The aim was to find the biaxial strain in the (100) plane that brings the mean nearest-neighbour distance of NaSbBr2Cl2 (Pm) to 2.7346 Å, within a tolerance of 0.0005 Å, on the basis of PET-MAD-S 1.6+D3(BJ) calculations carried out in UPET 0.3.1. Runs can be carried out only at 0, +1, +2 and +3 %, with no intermediate settings.

A first calculation at 0 % gives a value of 2.7250 Å. So far the value is too low. It is known that stretching a crystal usually moves its atoms apart, and the search therefore continues with +1 %, for which we obtain 2.7285 Å. From a straight line through the last two points, the target should lie at roughly +2.7 %. The run at +3 %, the nearest setting available, yields 2.7348 Å. With this result inside the tolerance, the search stops, having taken three runs in total.

Each of the runs mentioned above appears in the table below, which preserves the order of execution.

| strain (%) | mean nearest-neighbour distance (Å) |
|---|---|
| 0 | 2.7250 |
| 1 | 2.7285 |
| 3 | 2.7348 |